Problem: which of 11 sheets that contain sulfur has an effective hole mass of 0.226 mₑ, within 0.040 mₑ? The effective hole mass is calculated with LDA in SIESTA 5.4.2, one candidate at a time. The crystal structures had been relaxed with r2SCAN+D3(BJ) beforehand.

From earlier calculations, the band gap of every candidate is known. The values are:

| candidate | form | band gap (eV) |
|---|---|---|
| ZrHfTiS6 | 2 layers | 0.590 |
| Sb4Se3S3 | single layer | 0.956 |
| HfSeS | 5 layers | 0.502 |
| WMoSe2S2 | 3 layers | 0.977 |
| PtSn2S6 | single layer | 1.386 |
| Pt2Sn3S10 | 2 layers | 1.416 |
| W2Se3S | single layer | 1.659 |
| WMoSeS3 | 2 layers | 1.041 |
| SnSeS | single layer | 0.929 |
| Hf2Se3S | 3 layers | 0.457 |
| W4Se7S | single layer | 1.630 |

The choice is guided by earlier results for sheets that contain sulfur: in these, a larger band gap mostly comes with a larger effective hole mass. For HfSeS, the first candidate, the calculated effective hole mass is 0.176 mₑ. The value is below the target. The next candidate, ZrHfTiS6, has a larger band gap of 0.590 eV and yields 0.205 mₑ. The tolerance is met, and the search ends with this crystal.